I sought the strain along [110] under uniaxial stress at which the band gap of Ba2ZrSnO6 (P4/mmm) comes to 3.07 eV with a tolerance of 0.02 eV, running PBEsol calculations in VASP 6.6.1 at several settings. Calculations are available only at the following settings: -2, -1, 0, +1 and +2 %.

The first run, at 0 %, gives 3.23 eV.

This is too high. Since one run does not tell me in which direction to move, I made a second run at −2 %, which gives 3.37 eV.

Drawing a straight line through the two most recent points, I expect the target at about +2.3 %. The nearest setting I can use is +2 %, giving 3.07 eV.

This meets the target of 3.07 eV within the tolerance, which concludes the search.